## Matching a desired volume per atom within a set of crystals of space group P-43m

Which of 14 crystals of space group P-43m has a volume per atom of 21.2 Å³, within 0.7 Å³? We answer this by calculating candidates one by one with r2SCAN in VASP 6.6.1.

The following table gives the known mean atomic mass for every candidate.

| candidate | mean atomic mass (u) |
|---|---|
| In4Bi3P | 139.6 |
| Ga4P3N | 48.2 |
| Ga3AlAs4 | 67.0 |
| In3BAs4 | 81.9 |
| Ga4As3P | 66.8 |
| GaIn3P4 | 67.3 |
| Ga3InP4 | 56.0 |
| In4Sb3As | 112.4 |
| Al4AsN3 | 28.1 |
| In4BiSb3 | 129.2 |
| Ga4SbP3 | 61.7 |
| Al3InAs4 | 61.9 |
| Ga3InAs4 | 78.0 |
| Si7Ge | 33.7 |

In earlier results for crystals of space group P-43m, the mean atomic mass and the volume per atom mostly rise together, those with a higher mean atomic mass having a larger volume per atom. We follow this trend in choosing.

A first calculation for Ga4P3N yields a volume per atom of 17.7 Å³. Since the result is too low, we move to Ga4As3P, whose mean atomic mass of 66.8 u is higher. Its result is 22.1 Å³. From a linear estimate based on the last two candidates, a mean atomic mass of about 63.0 u should meet the target. The nearest remaining crystal is Al3InAs4, with 61.9 u, and its result is 24.1 Å³. Contrary to the rule of thumb, Al3InAs4 takes us further from the target. The mean atomic mass alone does not decide the outcome. Since the result is too high, we move to Ga3InP4, whose mean atomic mass of 56.0 u is lower. Its result is 21.6 Å³. This is the crystal that was sought, so the search ends here.